This search runs through 14 crystals of space group Ama2 one by one. It stops at a band gap on the k-point mesh of 1.11 eV, within 0.08 eV. All calculations use r2SCAN in VASP 6.6.1. The geometries are PBE+U-relaxed. Gaps under 0.1 eV are given as zero. The mean atomic mass of all candidates is already at hand:

| candidate | mean atomic mass (u) |
|---|---|
| V3CrO4F4 | 28.7 |
| CaMnGe2O7 | 32.0 |
| MnAg4O3 | 66.8 |
| Co2PbSb3O8 | 58.5 |
| Na2Mn2Si2O7 | 24.9 |
| Na2Co2Si2O7 | 25.5 |
| Mn2PbO4 | 54.4 |
| Ni2PbSb3O8 | 58.4 |
| RbV4O9 | 30.9 |
| KMnAgO2 | 46.8 |
| Ba3TiFe2O8 | 50.0 |
| Mn2PbSb3O8 | 57.9 |
| Co2Ag2Si2O7 | 38.6 |
| Mn2Ag2Si2O7 | 38.0 |

Earlier results for crystals of space group Ama2 show a trend. Those with a higher mean atomic mass mostly have a smaller band gap on the k-point mesh. This guides the choice. The search starts with Co2PbSb3O8. The result is 0.00 eV. The value lies below the target. A candidate with a lower mean atomic mass is needed. Co2Ag2Si2O7, at 38.6 u, gives 1.07 eV. This crystal fits the requirement. No further candidates are needed.